The search covers 16 crystals that contain ruthenium and looks for a density of states near the Fermi level of 1.07 states/eV per atom, allowing 0.03 states/eV per atom. Candidates are calculated singly with PBE, using CP2K 2026.2. These calculations start from structures relaxed in a preceding step with PBEsol.

The table below gives the mean atomic mass of each candidate, which is available before the search begins.

```
candidate  structure  mean atomic mass (u)
Rh5Ru           C2/m                   103
MnRu2Ge      Heusler                    82
La2AlRuO6        R-3                    50
NiIrRuGe        P4mm                   106
ZnRu2Si       P4/mmm                    74
La2InRuO6       I4/m                    59
AlRu2Mo      Heusler                    81
TiRuCN          P3m1                    44
Ba2RuSnO6      Fm-3m                    59
PdRuSi4         R-3m                    53
ZrRuPb2O6       I4mm                    70
CoNiRu2         Pmmm                    80
Ru6CN2          P312                    72
BaSrRu2O6      Fm-3m                    52
LaRu2As2      I4/mmm                    98
NbAl2Ru3        Cmmm                    75
```

Among crystals that contain ruthenium, earlier results show that those with a higher mean atomic mass mostly have a higher density of states near the Fermi level. This guides the choice of the next candidate.

1. Starting the search, ZnRu2Si is calculated first and gives 0.88 states/eV per atom.
2. Since the result lies below the target, a crystal with a higher mean atomic mass is taken next: MnRu2Ge, at 82 u, which gives 0.60 states/eV per atom.
3. Contrary to the rule of thumb, MnRu2Ge lands further from the target, so the mean atomic mass cannot be the only factor. The search goes on. Since the result lies below the target, a crystal with a higher mean atomic mass is taken next: NiIrRuGe, at 106 u, which gives 1.45 states/eV per atom.
4. Drawing a straight line through the two most recent results places the target near a mean atomic mass of 95 u. The nearest remaining crystal is LaRu2As2, at 98 u, which yields 0.49 states/eV per atom.
5. From the last two points, a linear estimate suggests a mean atomic mass of roughly 103 u. The candidate nearest to this is Rh5Ru, with 103 u, and its result is 1.08 states/eV per atom.

With this value the crystal meets the requirement, and no further candidates need to be calculated.